**The mean nearest-neighbour distance as a selection criterion for crystals that contain oxygen**

The mean nearest-neighbour distance is to be calculated with LDA in SIESTA 5.4.2, one crystal at a time, until one of 12 crystals that contain oxygen is found with a value of 1.89 Å, within 0.01 Å. The mean atomic mass of each candidate is already known and is listed below.

```
candidate         mean atomic mass (u)
ZnCdO2 (P3m1)                     52.4
SnPb3O4 (P4mm)                   100.5
Sn5PbO8 (P-1)                     66.3
ScTaO4 (P2/c)                     48.3
Li8PtO6 (R-3)                     23.1
Ge3SnO8 (Immm)                    38.7
Zr2TiGeO8 (Cm)                    35.9
AlAgO2 (R-3m)                     41.7
VPbCO (P3m1)                      71.5
ScInSi2O7 (C2)                    29.8
Sc2TaNbO8 (Immm)                  41.0
Ca2IrO4 (Cmce)                    48.1
```

In earlier results for crystals that contain oxygen, those with a higher mean atomic mass mostly also had a larger mean nearest-neighbour distance. This trend is used to decide which candidate to try next.

The first run is for ScTaO4 and gives 1.94 Å. The result lies above the target, which points to a lower mean atomic mass. The next candidate is Sc2TaNbO8, with 41.0 u, and it gives 1.98 Å. Sc2TaNbO8 takes the value further from the target, not closer, which shows that the mean atomic mass is only part of the picture. The search carries on. Since the value is too high, the next crystal should have a lower mean atomic mass. The choice is ScInSi2O7, at 29.8 u, and it yields 1.71 Å. Joining the last two results by a straight line gives a mean atomic mass of roughly 37.3 u for the target. The nearest candidate left is Zr2TiGeO8 (35.9 u), and it gives 1.89 Å. The result matches the target of 1.89 Å within the tolerance, and this crystal is the one sought. The search ends after four runs.